**Finding among crystals that contain titanium a crystal with a given longitudinal speed of sound**

The target is a longitudinal speed of sound of 5.236 km/s, within 0.100 km/s, and the candidates are 12 crystals that contain titanium. Calculations with MACE-MPA-0 in MACE are run for one candidate after another. Before the search begins, the mean nearest-neighbour distance of each candidate is taken from earlier calculations and listed in the table that follows.

\begin{tabular}{lr}
\hline
candidate & mean nearest-neighbour distance (Å) \\
\hline
Ti3SnO8 (C222) & 1.9614 \\
TiTaGe2 (Immm) & 2.6249 \\
TiIrAs (half-Heusler) & 2.5826 \\
Ti3IrSi4 (Pm) & 2.4580 \\
BaSrHfTiO6 (F-43m) & 2.1802 \\
TiFe2Pd (P4mm) & 2.5680 \\
HfTiMoN3 (I4mm) & 2.1150 \\
TiTaNb2C4 (P4/mmm) & 2.2261 \\
TiTa2NbV2C4 (Pm) & 2.1210 \\
TiFe2C (Heusler) & 2.3051 \\
TiNbRu4 (F-43m) & 2.6849 \\
HfTi2N3 (I4/mmm) & 2.0978 \\
\hline
\end{tabular}

Previous results for crystals that contain titanium point to a common trend, in which candidates with a larger mean nearest-neighbour distance mostly have a lower longitudinal speed of sound. This trend is used to pick the next candidate.

The first crystal to be calculated is HfTi2N3, and the result is 7.308 km/s.

To bring the value down, the next candidate should have a larger mean nearest-neighbour distance. The choice is TiFe2Pd, at 2.5680 Å, which gives 5.187 km/s.

The search is complete after two runs, because this crystal matches the target within the tolerance.